Among 8 films with (001) faces that contain bismuth, a crystal with an ionisation energy of 4.093 eV is sought, with a tolerance of 0.100 eV. Each candidate is calculated in turn, using PBEsol in VASP 6.6.1. The table below lists the mean nearest-neighbour distance for each candidate. The values come from earlier calculations.

| candidate | crystal structure | film | mean nearest-neighbour distance (Å) |
|---|---|---|---|
| BiVO4(001) | I4_1/a | 8.7 Å | 1.8273 |
| BiPO4(001) | Cmcm | 14.4 Å | 1.6783 |
| NaBiF6(001) | Fm-3m | 13.0 Å | 2.0445 |
| CdBiS2Cl(001) | Pnma | 12.5 Å | 2.5591 |
| BaLaHfBiO6(001) | – | 9 Å, Bi at the surface | 2.1601 |
| ZnBi(001) | Pbca | 8.3 Å | 2.6177 |
| Li9BiSb2(001) | Immm | 13.9 Å | 2.7527 |
| Bi2O3(001) | P-42_1c | 5.5 Å | 2.1153 |

Earlier results for films with (001) faces that contain bismuth show that those with a larger mean nearest-neighbour distance mostly have a lower ionisation energy. This guides the choice of candidates.

The first calculation is for Bi2O3(001). It yields an ionisation energy of 6.453 eV. Since the result lies above the target, a crystal with a larger mean nearest-neighbour distance is taken next: CdBiS2Cl(001), at 2.5591 Å, which gives 5.109 eV. The result is above the target. The next candidate, Li9BiSb2(001), has a larger mean nearest-neighbour distance of 2.7527 Å and gives 3.710 eV. A straight line through the last two points indicates a mean nearest-neighbour distance of about 2.6997 Å, and ZnBi(001), whose mean nearest-neighbour distance of 2.6177 Å is the nearest among the rest, returns 4.110 eV. This value is within the tolerance. The search thus ends after four runs with this crystal.